**Screening crystals that contain germanium for a given band gap**

The aim is to find which of 14 crystals that contain germanium has a band gap of 3.525 eV, within 0.100 eV. The band gap is calculated with PBEsol in ABINIT 10.8.3, one candidate at a time. Values of the volume per atom for the candidates are known from earlier calculations and are collected below.

```
candidate      structure  volume per atom (Å³)
Ba3GeO5           I4/mcm                 16.98
TaGe         zinc blende                 24.15
SiGeO4               I-4                 15.40
ZrGeO4            P4/nbm                 10.24
ZnAg2GeTe4           I-4                 29.68
LiGaGe      half-Heusler                 17.49
SiGeS4               I-4                 22.63
GeSnO4           P-42_1m                 10.79
MgTi2GeO6             R3                 10.86
Ge2Sn3C             P3m1                 24.16
GeSnPb7C7           P3m1                 19.49
Zr2HfGeO8           P2/m                 11.81
Cu2GeO3             Imm2                 11.70
ScNbGe2O8          I-4m2                 11.15
```

In earlier results for crystals that contain germanium, those with a larger volume per atom mostly had a smaller band gap. The search relies on this trend when choosing candidates.

Starting with LiGaGe, the search obtains a band gap of 0.000 eV. Since the result is below the target, a crystal with a smaller volume per atom is chosen next. This is ZrGeO4, whose volume per atom is 10.24 Å³, and its result is 3.590 eV. This is close enough to the target of 3.525 eV, and the search among the crystals ends here.